This search goes through 16 crystals that contain tellurium until one reaches a band gap of 0.546 eV within 0.100 eV. Calculations use G0W0@PBEsol in VASP 6.6.1, one candidate at a time. Structures come from an earlier relaxation with PBEsol.

For all candidates, the mean atomic mass is known in advance:

```
candidate        structure  mean atomic mass (u)
Ga2Tl2TeSe2S          Fmm2                 108.2
KScTe2                R-3m                  84.8
BaHgTe2               R-3m                 148.3
TeSO6                  R-3                  32.0
CsRbTeSe4               Cm                  94.6
Li3SbTe3S              R3m                  69.7
Zn2TeSe               P3m1                  84.3
Li2Te         antifluorite                  47.2
KLaTe2                R-3m                 108.3
Zn2TeSe              P-4m2                  84.3
HgTe                P3_121                 164.1
Tl3SbTe3               R3m                 159.7
GeTe             rock salt                 100.1
Mg4TeSe2S            I-42m                  51.9
Zn4TeSeS2             P3m1                  66.5
ZnTe              wurtzite                  96.5
```

The choice of candidate follows a trend seen in earlier results for crystals that contain tellurium: a higher mean atomic mass mostly comes with a smaller band gap.

The first candidate is TeSO6, with a band gap of 2.721 eV.

Since the value is too high, we choose KLaTe2, whose mean atomic mass is higher at 108.3 u. The result is 2.472 eV.

Above the target, so the search turns to a higher mean atomic mass. HgTe, at 164.1 u, yields 0.579 eV.

With this result, the sought crystal is found and the search is complete.